Target: an energy above the undeformed crystal of 7.1 meV/atom for AlN (zinc blende), within 0.5 meV/atom. Setting varied: shear strain ε_xy. Each run is calculated with LDA in the unnamed code. The workflow accepts +0.29, +0.57, +0.86, +1.14, +1.43, +1.71 and +2 % as settings and no others.

The initial run is made at +0.86 % and gives 1.8 meV/atom.

+1.71 % is chosen next because the value is too low and the energy rises as the crystal is deformed further. The calculation returns 7.0 meV/atom.

This is within the tolerance of the target, and the search ends after two runs.